Our goal is a mean nearest-neighbour distance of 2.5048 Å for TiSnS4 (P-3m1), within 0.0010 Å, and the setting we can change is the biaxial strain in the (0001) plane. We find it by running PBE+D3(BJ) calculations in VASP. The settings available to us are limited to -1.6, -0.8, 0, +0.8 and +1.6 %, so the search has to stay within these values.

The search starts at 0 %, where the result is 2.4975 Å. At this point the result is too low. Here a basic fact helps us: stretching a crystal usually moves its atoms apart. Following it, we choose +1.6 % for the next run and obtain 2.5116 Å. The last two runs define a straight line, and that line reaches the target near +0.83 %. The closest setting on offer is +0.8 %. It gives 2.5045 Å. We have reached 2.5048 Å within the tolerance, and the search ends here.